For In6AsP5 (C222), the goal is a strain normal to the plane of 1.2 % within 0.3 %, and the biaxial strain in the (001) plane that gives it is sought through PBEsol calculations in VASP 6.6.1. Only the settings -2.4, -1.2, +1.2 and +2.4 % were available for the runs.

At +1.2 %, the first run yields −1.3 %. It is known that a crystal that is stretched in a plane usually gets thinner across it. With the current value too low, this points to −1.2 %, and the result there is 1.3 %. That result lies close enough to 1.2 %, so no further run is needed. By interpolating between the runs, the setting that gives exactly 1.2 % comes to about −1.11 %.